To identify which of 10 crystals of space group R3 reaches a band gap of 2.510 eV within 0.100 eV, the band gap is calculated candidate by candidate with WC as implemented in GPAW. The geometries used here had been obtained beforehand by relaxation with PBE.

For all candidates the mean atomic mass is available beforehand, as given below.

```
candidate,mean atomic mass (u)
Ga2InN3,49.38
Pd4Se3S5,68.57
Li2TaNbSe6,76.16
Cd2GeSnO6,51.22
Li2TaNbS6,48.01
ScAlIn2O6,39.76
NaLiTaNbS6,49.61
KLiNbBiO6,44.39
RbLiNb2O6,37.42
NaLiNb2O6,31.17
```

Earlier results for crystals of space group R3 show that those with a higher mean atomic mass mostly have a smaller band gap. This trend was used to guide the choice of candidates. The first crystal examined is RbLiNb2O6, and its band gap is 3.957 eV. This result is too high, so a crystal with a higher mean atomic mass is taken next: Cd2GeSnO6, with a mean atomic mass of 51.22 u. It gives 0.973 eV. A straight-line estimate through the latest two results gives a mean atomic mass of about 44.11 u. Of the candidates not yet calculated, KLiNbBiO6 lies nearest, at 44.39 u, and yields 0.840 eV. The rule of thumb is not borne out by KLiNbBiO6, whose result lies further from the target. Factors other than the mean atomic mass are evidently involved, and further candidates are calculated. To raise the result, a crystal with a lower mean atomic mass is selected: ScAlIn2O6 (39.76 u). Its calculation yields 2.523 eV. This crystal is therefore the one that was sought, and the search was concluded after four runs.